## Finding the share of W replaced by In that gives W (bcc) a chosen mean nearest-neighbour distance

We want the mean nearest-neighbour distance of W (bcc) to come to 2.8177 Å, within 0.0200 Å, and ask which share of W replaced by In achieves this. The answer comes from PBE calculations in the unnamed code. Only the settings 0, 25, 50, 75 and 100 % are open to calculation, and no values in between can be tried.

Our first calculation is made at 0 %. It gives 2.7572 Å. An extreme setting was used first, and it produced a value below what we want. The search can only go one way from there. The next run, with 25 %, gives 2.8132 Å. That is close enough to the target of 2.8177 Å, so we stop.